### How the strain along [100] under uniaxial stress sets the minimum direct gap of Si3Sn (P-4m2)

The question here is at which strain along [100] under uniaxial stress the minimum direct gap of Si3Sn (P-4m2) comes to 1.00 eV, to within 0.01 eV. Calculations with HSE06 in PySCF are used to find it. The crystal structures were not relaxed with the same method. That step had already been done with r2SCAN. For this question, results are available only for -2.4, -1.6, -0.8 and 0 %.

The first run, at 0 %, gives 1.07 eV. Too high at the first, end-of-range setting. That leaves settings on one side only. The next, -1.6 %, gives 0.90 eV. If we draw a straight line through the last two results, it meets the target near -0.66 %. We therefore run at -0.8 %, the closest available setting, and obtain 0.99 eV. Since this falls within the tolerance, the search ends after three runs.

The table below lists all the runs described above, in the order in which they were carried out.

```
strain (%)  minimum direct gap (eV)
0                              1.07
-1.6                           0.90
-0.8                           0.99
```